Which of these 13 crystals that contain tungsten has a formation energy of -0.3679 eV/atom, to within 0.0400 eV/atom? We work through them one at a time with rev-vdW-DF2 in VASP.

Earlier calculations give the mean nearest-neighbour distance for each candidate, as listed below.

| candidate | structure | mean nearest-neighbour distance (Å) |
|---|---|---|
| W2Se3S | Pmm2 | 2.5011 |
| ZrW3Si5 | Cm | 2.5746 |
| Ti2WS6 | P-6m2 | 2.4247 |
| Zr2WMoSe8 | Pmm2 | 2.5899 |
| Nb2WMoSe8 | Imm2 | 2.5734 |
| NbW2MoTe8 | Pmm2 | 2.7413 |
| W4Te7S | Cm | 2.6561 |
| W2Te3S | Pm | 2.6203 |
| Ti2WMoSe8 | P-6m2 | 2.5542 |
| HgWTeO6 | P-42_1m | 1.9033 |
| WMoBi2Br2 | P-6m2 | 2.7914 |
| HfWTe4 | P-6m2 | 2.8145 |
| WSn2Se3S3 | P3m1 | 2.5948 |

Earlier results tell us that for crystals that contain tungsten, the formation energy is mostly higher when the mean nearest-neighbour distance is larger. That guides the choice here.

First up is W4Te7S, with a result of -0.1454 eV/atom. The result is above the target. We move to a smaller mean nearest-neighbour distance and pick Ti2WMoSe8 (2.5542 Å), which gives -0.8068 eV/atom. The linear estimate says a mean nearest-neighbour distance of about 2.6218 Å. We pick W2Te3S, whose mean nearest-neighbour distance of 2.6203 Å is the closest available, and obtain -0.2246 eV/atom. A linear estimate from the last two results points to a mean nearest-neighbour distance of about 2.6040 Å. The closest remaining candidate is WSn2Se3S3, at 2.5948 Å. It gives -0.3534 eV/atom. This is within the tolerance, so the search ends with this crystal after four runs.